## Finding the strain along [001] under uniaxial stress at which AlCuS2 (I-42d) has a desired volume per atom

To establish the strain along [001] under uniaxial stress at which the volume per atom of AlCuS2 (I-42d) equaled 18.524 Å³ to within 0.006 Å³, a series of mBEEF calculations was run in VASP. Only the settings 0, +1, +2 and +3 % were available for the calculations.

At 0 %, the initial run resulted in 18.484 Å³. The value obtained so far was too low. Since stretching a crystal usually gives it more volume, the search moved to +2 %, which gave 18.561 Å³. A straight line through the last two runs reached the target at about +1.0 %. The nearest available setting, +1 %, gave 18.523 Å³. The target of 18.524 Å³ was thus met within the tolerance, and no further runs were made.